Our aim was to locate the biaxial strain in the (0001) plane at which LuYAl2O6 (P-3m1) has an in-plane stress of 2.4 GPa, allowing a deviation of 0.3 GPa, and we did this through a series of PBE calculations in VASP. Only the settings -1.6, -0.8, +0.8 and +1.6 % were available for runs, and no values between them have been computed.

Our starting point was +1.6 %, where the calculation gave 3.4 GPa. Since more stretching needs more tensile stress, and the value found so far was too high, the search shifted to +0.8 %, where the result was 1.8 GPa. With the neighbouring settings +0.8 % and +1.6 % bracketing the target of 2.4 GPa but neither result within the tolerance, the search concluded without success. Of the two, +0.8 % came nearest, at 1.8 GPa. Linear interpolation between them gives an estimate of about +1.10 %.